### Looking among crystals of space group R-3m for a given mean nearest-neighbour distance

Among 13 crystals of space group R-3m, we look for one with a mean nearest-neighbour distance of 2.41 Å, to within 0.03 Å. Each candidate is calculated in turn with PBEsol, using GPAW 26.7.0. The following table shows the mean atomic mass, which is known for every candidate.

| candidate | mean atomic mass (u) |
|---|---|
| TiNb | 70.39 |
| MgPt | 109.69 |
| SnCN2 | 39.68 |
| NiCuTe2 | 94.36 |
| BaHgCl2F2 | 74.47 |
| MnCo3 | 57.93 |
| ZrHfH4 | 45.62 |
| NiRh | 80.80 |
| AlCo | 42.96 |
| CsRbH2 | 55.10 |
| KScO2 | 29.01 |
| MnNiTe2 | 92.21 |
| Cs2NaGaCl6 | 57.12 |

We are guided by earlier results for crystals of space group R-3m, in which those with a higher mean atomic mass mostly show a larger mean nearest-neighbour distance.

1. For ZrHfH4, the first candidate, the mean nearest-neighbour distance is 2.04 Å.
2. Too low. The next candidate, TiNb, has a higher mean atomic mass of 70.39 u and gives 2.79 Å.
3. From a linear estimate based on the last two results, the target lies at a mean atomic mass of about 57.84 u. The nearest remaining candidate, MnCo3 with 57.93 u, gives 2.42 Å.

The search is complete after three runs, since this crystal meets the requirement.